Searching crystals that contain sulfur for a wanted density

Which of 12 crystals that contain sulfur has a density of 2.960 g/cm³, within 0.200 g/cm³? The density is calculated with PET-MAD-S 1.6 in UPET, one candidate at a time. The mean atomic mass of each candidate is already known and is listed below:

| candidate | structure | mean atomic mass (u) |
|---|---|---|
| BaNa4S2Br2 | P4/mmm | 50 |
| HfTa2SnS4 | P-6m2 | 98 |
| Cd4PbS5 | I4/mmm | 82 |
| Cs4Hg2Te3S | Pm | 135 |
| MgZn2CdS4 | Pm | 49 |
| OsS2 | Pnnm | 85 |
| Ca4NbAsS8 | C2/m | 42 |
| ZnCd2Te2S | P3m1 | 96 |
| Cd3Hg5S8 | P3m1 | 100 |
| Mg2TeS | Pmn2_1 | 52 |
| Zr4Se3S5 | P1 | 64 |
| BaZrS3 | P6_3/mmc | 65 |

For crystals that contain sulfur, the mean atomic mass and the density mostly rise together in earlier results, with a higher mean atomic mass going with a higher density. The choice below follows this.

First, HfTa2SnS4 is calculated, giving 8.114 g/cm³. The result is too high, so the search moves to a lower mean atomic mass. For Ca4NbAsS8, with 42 u, the value is 2.963 g/cm³. This crystal matches the target of 2.960 g/cm³ within the tolerance, so it is the one we were looking for.